The question is which of 12 crystals that contain hafnium has an effective hole mass of 0.594 mₑ. A tolerance of 0.060 mₑ is allowed. Each candidate is calculated one at a time with LDA in Quantum ESPRESSO.

Each candidate's band gap was calculated before. The values are listed here.

```
candidate       structure  band gap (eV)
HfGeO4               Cmmm            1.7
ZrHfPb2S6          Pmc2_1            0.9
HfO2               rutile            3.9
Zr3HfPb4S12            Pm            0.9
HfTiPb2O6            P4/m            2.1
HfPtSn       half-Heusler            0.9
HfGe5N8              R-3m            1.1
HfSi4GeN8              Pm            2.9
HfSiGeSnO8          I-4m2            2.4
HfTiPb2O6           Fm-3m            2.4
HfSiC2             P6_3mc            1.0
La2MgHfO6             R-3            4.4
```

The choice rests on earlier results for crystals that contain hafnium. There, a larger band gap mostly comes with a larger effective hole mass.

1. The first candidate is HfGeO4. Its effective hole mass comes out as 1.616 mₑ.
2. This is too high. So a crystal with a smaller band gap comes next. That is ZrHfPb2S6, with a band gap of 0.9 eV. It gives 0.583 mₑ.

This crystal fits. The search is complete after two runs.